Which of 12 crystals that contain nitrogen has a density of 6.902 g/cm³, within 0.400 g/cm³? We calculate the density one candidate at a time with PBE in the unnamed plane-wave code. Known values of mean atomic mass for all candidates are given below.

| candidate | mean atomic mass (u) |
|---|---|
| Zr2HfTaNb2N6 (P3m1) | 67.6 |
| YSc2In3N6 (Cm) | 50.6 |
| Nb4VN5 (C2/m) | 49.3 |
| Hf3Sn3N8 (P-6) | 71.7 |
| WMoN2 (P-3m1) | 77.0 |
| TiSnP2N6 (Imm2) | 31.3 |
| HfNb5N6 (C2/m) | 60.6 |
| W2MoN3 (Immm) | 84.3 |
| Zr3Nb2N5 (R-3m) | 53.0 |
| Al5GaN6 (Cm) | 24.1 |
| ZrHf2Ta3N6 (P-62m) | 89.6 |
| Ga6SbAs3N2 (Cm) | 66.1 |

The choice is guided by earlier results for crystals that contain nitrogen: those with a higher mean atomic mass mostly have a higher density.

1. The first candidate, Ga6SbAs3N2, gives 5.485 g/cm³.
2. To raise the result, the next candidate has a higher mean atomic mass: Hf3Sn3N8 at 71.7 u, yielding 6.918 g/cm³.

With this result, the crystal matching 6.902 g/cm³ is found.